Determination of the shear strain between [100] and [010] at which Ga3AlAs4 (Amm2) attains a prescribed minimum direct gap

The task is to find the shear strain between [100] and [010] at which the minimum direct gap of Ga3AlAs4 (Amm2) reaches 0.41 eV, within 0.01 eV. This is answered by calculations with optB86b-vdW in VASP 6.6.1. All calculations use crystal structures that had previously been relaxed with PBEsol. Calculations can be carried out only at the following settings: 0, +2.25, +4.5 and +6.75 %.

Starting at 0 %, the calculation gives 0.57 eV.

The first run, at the extreme setting, gave a value that was too high, which leaves only one direction open. The run at +4.5 % comes next and yields 0.45 eV.

The straight line through the two most recent results meets the target at roughly +6.0 %. At +6.75 %, the nearest setting available, the result is 0.38 eV.

The search ends without a setting that reaches 0.41 eV within the tolerance. Between the neighbouring settings +4.5 % and +6.75 % the target is crossed, but neither result is close enough. Of the two, +6.75 % comes closest with 0.38 eV. Interpolating linearly gives about +5.8 %.

The following table records each of the runs described above, in the order in which they were made.

```
strain (%),minimum direct gap (eV)
0,0.57
4.5,0.45
6.75,0.38
```